The aim is to find the biaxial strain in the (001) plane at which Mg2ZnCdSeS3 (Cm) has a mean nearest-neighbour distance of 2.432 Å, within 0.001 Å. Method: r2SCAN in VASP 6.6.1. Runs are possible only at the following settings: -2.4, -1.2, 0, +1.2 and +2.4 %.

A run at 0 % yields 2.419 Å. The current value is too low. It is known that stretching a crystal usually moves its atoms apart. This points to +1.2 %, and the run there gives 2.426 Å. By a straight line through the last two points, the target lies at about +2.2 %. +2.4 % is the nearest setting and gives 2.432 Å. This is within the tolerance of the target, so the search ends.